**Targeting a given effective hole mass within crystals that contain zinc**

Among 12 crystals that contain zinc, a crystal with an effective hole mass of 0.309 mₑ, within 0.030 mₑ, was sought. The effective hole mass was calculated for one candidate at a time with PBE+D3(BJ) in SIESTA. The table below lists the minimum direct gap of each candidate as known from earlier calculations.

| candidate | structure | minimum direct gap (eV) |
|---|---|---|
| ZnSiN2 | Pna2_1 | 3.9 |
| MgZnO2 | P4/mmm | 2.8 |
| MgZn6CdS8 | P-42m | 2.2 |
| MgZn7O8 | Cm | 1.2 |
| Na2Zn2SeC | P4mm | 0.9 |
| Zn2BeHgTe4 | C2 | 1.1 |
| Zn3CdO4 | Cm | 0.5 |
| MgZn3O4 | Amm2 | 1.5 |
| MgZn3Te2S2 | P3m1 | 0.6 |
| Zn3CdO4 | P-43m | 0.5 |
| Zn2Cd2SeS3 | P3m1 | 0.9 |
| Zn5CdS6 | P3m1 | 1.9 |

For crystals that contain zinc, earlier results indicate that the effective hole mass tends to be larger when the minimum direct gap is larger. This was used to select the next candidate. The calculation for Na2Zn2SeC, taken first, yields 1.028 mₑ. This is above the target, so a crystal with a smaller minimum direct gap was chosen next: Zn3CdO4 (P-43m), whose minimum direct gap is 0.5 eV. It gives 0.291 mₑ. This crystal meets the criterion, and the search stops here.